**Finding the pressure that gives Mg2TiGeO6 (R3) a desired lattice parameter a**

For Mg2TiGeO6 (R3), the pressure is sought at which its lattice parameter a comes to 4.94 Å, within 0.01 Å, by means of r2SCAN calculations performed with VASP. Calculations are available only at 0, 5, 10, 15 and 20 GPa, so the answer can be given only in terms of these settings.

Starting at 0 GPa, the first run returns 5.01 Å. The value obtained so far is too high, and since pressure usually shortens the lattice parameters, the next run was placed at 10 GPa, which gave 4.94 Å. At 10 GPa, the calculation gives 4.94 Å, which is close enough to 4.94 Å, and the search therefore stops after two runs.